In this example we ask at which biaxial strain in the (100) plane the strain normal to the plane of Nb2CN (Pmm2) reaches -0.55 %, within 0.06 %. We answer the question with calculations using r2SCAN in the unnamed plane-wave code. The available settings are limited to -2, -1, +1 and +2 %, and the answer must be sought among these.

Our starting point is +1 %, which gives -0.29 %. Our result is too high, and we use what is known to decide the next step. As a crystal that is stretched in a plane usually gets thinner across it, the appropriate setting is +2 %. With it we obtain -0.57 %. The result meets the target of -0.55 % within the tolerance, and no further runs are needed. Interpolation between the runs places the exact value of -0.55 % at about +1.93 %.